This search goes through 12 crystals that contain tungsten one at a time, calculating the maximum zone-centre phonon frequency without LO shift with PBEsol in GPAW, until one reaches 286.63 cm⁻¹ within 20.00 cm⁻¹. For each candidate, the volume per atom from earlier calculations is as follows:

| candidate | structure | volume per atom (Å³) |
|---|---|---|
| WMoSi2Ge2 | P4mm | 14.118 |
| HfWC | P3m1 | 13.816 |
| WMo | Cmmm | 15.516 |
| W2MoSi6 | C222 | 13.328 |
| TaNbW2 | Pmmm | 16.459 |
| TiTaW2Mo4 | P4/mmm | 15.612 |
| NbW3 | Cu3Au type | 16.465 |
| WGe2 | I4/mmm | 14.931 |
| WB2 | P6/mmm | 8.681 |
| TaWSi2Ge2 | P4/mmm | 14.624 |
| NbWSi3Ge | P4mm | 14.265 |
| NiW | P4/mmm | 12.967 |

For crystals that contain tungsten, earlier results show that a larger volume per atom mostly goes with a lower maximum zone-centre phonon frequency without LO shift. The choice of candidate follows this.

The search starts with WMoSi2Ge2, giving 377.92 cm⁻¹. The result is above the target, so we moved to WGe2, whose volume per atom is larger at 14.931 Å³. It gives 272.68 cm⁻¹. This crystal matches the target of 286.63 cm⁻¹, and the search stops.